The target is a Debye temperature of 540.38 K ± 20.00 K. Among 13 crystals of space group Fm-3m, candidates are calculated one by one using r2SCAN (VASP).

Earlier calculations give the volume per atom of each candidate:

```
candidate  volume per atom (Å³)
BaSrNb2O6                  13.5
Fe3Ni                      11.6
K2ReI6                     40.9
W3Mo                       15.9
Ca6SiGeO2                  20.9
SrGe2PbO6                  11.2
Cs2ReCl6                   30.9
Ba2HfTiO6                  13.6
K2SnCl6                    27.8
Rb2PbCl6                   30.1
Ca6SnPbO2                  22.7
Sr2NbAlO6                  11.8
Rb2PtH6                    17.1
```

Among crystals of space group Fm-3m, previous calculations indicate that those with a larger volume per atom mostly have a lower Debye temperature, which is used to select the next candidate. The first calculation, for Ca6SiGeO2, yields 515.20 K. The last value lies below the target. Moving to a smaller volume per atom, Rb2PtH6 (17.1 Å³) is calculated, and 178.75 K is obtained. The result for Rb2PtH6 moved away from the target, contrary to the rule of thumb, indicating that volume per atom is not the only factor. To raise the value, a candidate with a smaller volume per atom was selected. SrGe2PbO6, with 11.2 Å³, gave 590.81 K. The last two points, taken as linear, give a volume per atom of about 11.9 Å³ for the target. The nearest remaining candidate, Sr2NbAlO6 with 11.8 Å³, gives 669.97 K. For Sr2NbAlO6, the deviation from the target increased against expectation. Volume per atom alone does not determine the outcome. The next candidate, W3Mo, has a larger volume per atom of 15.9 Å³, chosen because the last result was too high. Its result is 395.40 K. A linear estimate in volume per atom gives about 13.7 Å³. The best match left is Ba2HfTiO6 (13.6 Å³), with 542.95 K. The crystal therefore matches the target of 540.38 K within tolerance, after six runs.